**Re (hcp): biaxial strain in the (0001) plane for a specified density of states near the Fermi level**

Task: find the biaxial strain in the (0001) plane at which the density of states near the Fermi level of Re (hcp) reaches 0.84 states/eV per atom, within 0.01 states/eV per atom. Calculations with revPBE in FLEUR MaX-R8.1 answer this. All structures had been relaxed with PBEsol before these calculations. Permitted settings for the runs are -2.4, -1.2, 0, +1.2 and +2.4 %. Intermediate values are not available.

Starting at 0 % gives 0.78 states/eV per atom.

This is too low, and one run does not show which direction raises it. A second run at −1.2 % gives 0.74 states/eV per atom.

Reversing direction to +2.4 % gives 0.92 states/eV per atom.

The last two runs, joined by a straight line, meet the target at roughly +0.8 %. The next run is at +1.2 %: 0.85 states/eV per atom.

This is close enough to 0.84 states/eV per atom. The search is complete.